We want to find, among 12 crystals of four elements, one with a longitudinal speed of sound of 4.34 km/s, give or take 0.10 km/s. I calculate the longitudinal speed of sound with MACE-MPA-0 in MACE 0.3.16 for one candidate after the other.

From earlier calculations, the mean nearest-neighbour distance of each candidate is already known. Here they are:

| candidate | mean nearest-neighbour distance (Å) |
|---|---|
| In3SbAsP (P3m1) | 2.673 |
| Sc2FeBiO6 (R3) | 2.084 |
| Al3Ga2As3P2 (Cm) | 2.410 |
| MnFe7Ni5Ir (P4mm) | 2.521 |
| Ni6Cu2AuSn3 (Immm) | 2.571 |
| Zr2HfVN4 (Cmmm) | 2.248 |
| Mn3Fe3GeSn (P-6m2) | 2.544 |
| ZnSnSbP (Pmm2) | 2.525 |
| Ta2CuAgO6 (R32) | 2.053 |
| HfTaNb2C4 (P4/mmm) | 2.264 |
| Sr2TiRuO6 (P4/mbm) | 2.105 |
| HfTiTaSi6 (P2) | 2.570 |

For crystals of four elements, earlier results suggest that the mean nearest-neighbour distance and the longitudinal speed of sound mostly move in opposite directions: a larger mean nearest-neighbour distance tends to mean a lower longitudinal speed of sound. I chose the candidates with this in mind.

First came Zr2HfVN4. Its longitudinal speed of sound came out at 6.69 km/s. That is too high, so the next candidate has a larger mean nearest-neighbour distance: In3SbAsP, with 2.673 Å. It gave 3.80 km/s. A straight line through the last two results puts the target at a mean nearest-neighbour distance of about 2.594 Å. Of the candidates left, Ni6Cu2AuSn3 comes nearest, at 2.571 Å, and it gave 4.34 km/s. Since that is close enough to 4.34 km/s, this crystal is the one the search was meant to find, and the search ends after three runs.